Screening crystals that contain iridium by basal-plane phonon-limited resistivity at 300 K

We look for a crystal among 10 crystals that contain iridium whose basal-plane phonon-limited resistivity at 300 K is 7.93 μΩ cm, within 0.70 μΩ cm. The basal-plane phonon-limited resistivity at 300 K is calculated with PBEsol, using the unnamed code, for one candidate after the other.

From earlier calculations, the candidates have the following values of Fermi velocity.

```
candidate  structure  mean Fermi velocity (×10⁵ m/s)
Ta2CuIr       I4/mmm                            4.49
PtRhIr2         P4mm                            4.95
IrRu          P4/nmm                            6.50
Cu2Ir      CdI2 type                            4.23
Ag2RhIr         P3m1                            3.93
TiIr2W        P4/mmm                            4.21
IrRu          P4/mmm                            6.98
Al2Ir         P4/mmm                            8.44
NbPtIrRu        P4mm                            4.03
TiAlIr          I4mm                            2.37
```

Earlier results for crystals that contain iridium show that those with a higher Fermi velocity mostly have a lower basal-plane phonon-limited resistivity at 300 K. We use this to guide the choice of the next candidate.

A first calculation for TiAlIr gives 55.19 μΩ cm.

That is too high. Moving to a higher Fermi velocity, we take Al2Ir, whose Fermi velocity is 8.44 ×10⁵ m/s. Its result is 7.98 μΩ cm.

With a result this close to 7.93 μΩ cm, this crystal is the answer, found after two runs.